The goal is to find the pressure that gives WSnO5 (Cc) a lattice parameter b of 4.7573 Å, within 0.0040 Å. Calculations with MS2 in VASP 6.6.1 are used for this. Results can be computed for 0, 2, 4 and 6 GPa, but not for any other setting.

The first run, at 0 GPa, gives 4.8397 Å.

So far the result is too high. Since pressure usually shortens the lattice parameters, the next setting should be 4 GPa. The run with 4 GPa gives 4.7828 Å.

A straight line through the last two runs reaches the target at about 5.8 GPa. The nearest available setting is 6 GPa. It gives 4.7600 Å.

This value is close enough to 4.7573 Å. No further runs are needed.